**Finding the pressure that gives KCoF3 (P4/mmm) its desired mean nearest-neighbour distance**

Calculations with r2SCAN, performed in VASP 6.6.1, are used to locate the pressure at which KCoF3 (P4/mmm) has a mean nearest-neighbour distance of 2.1587 Å, within 0.0020 Å. Within this study, a crystal can be computed at 0, 1.5, 3, 4.5 and 6 GPa only.

At 0 GPa, the starting point, the calculation returns 2.1804 Å. It is well established that pressure usually brings the atoms closer together. As the current result was too high, the setting 3 GPa was the sensible next choice, and it returned 2.1576 Å. The result falls within the tolerance, which concludes the search.